Finding the share of Sb replaced by As that gives GaIn5Sb5P (Cm) a set density

At which share of Sb replaced by As does the density of GaIn5Sb5P (Cm) come to 5.231 g/cm³? We accept results within 0.007 g/cm³. The calculations use PBE in VASP. The runs are limited to 0, 20, 60, 80 and 100 %.

The first result, at 20 %, is 5.287 g/cm³. This is above the target. We cannot yet tell which way to move. A second run at 0 % gives 5.293 g/cm³. The last step went the wrong way. So the next run is at 80 %, on the other side. It gives 5.208 g/cm³. A straight line through the last two runs reaches the target at about 58 %. The nearest setting we can use is 60 %. It gives 5.245 g/cm³. 60 % and 80 % are neighbouring settings. Their results enclose the target of 5.231 g/cm³. Still, both miss the tolerance. The nearer result is for 60 %, at 5.245 g/cm³. A straight line between them meets the target at about 68 %.